I looked for one of 8 crystals of space group P3m1 with a minimum direct gap of 1.261 eV within 0.020 eV, calculating the candidates one by one with PBE in GPAW with local orbitals. Bear in mind that the structures were relaxed with a different method, r2SCAN, before these runs. Here are the candidates with their mean atomic mass, which we already know:

| candidate | mean atomic mass (u) |
|---|---|
| SrGaSiH | 47 |
| Zn3Cd3SeS5 | 64 |
| Mg3Cd3SeS5 | 54 |
| SiGe2 | 58 |
| Ca8MgCdSe10 | 62 |
| MgZn8CdSe10 | 72 |
| ZnCd2TeSe2 | 96 |
| Cd3Pb3SeS5 | 100 |

For crystals of space group P3m1, previous results suggest that where the mean atomic mass is higher, the minimum direct gap is mostly smaller. I let that guide the search.

The search began with Zn3Cd3SeS5, giving 1.223 eV. The value falls short, which calls for a lower mean atomic mass. Ca8MgCdSe10, with 62 u, gave 1.248 eV. This crystal fits the target, so no further candidates needed checking.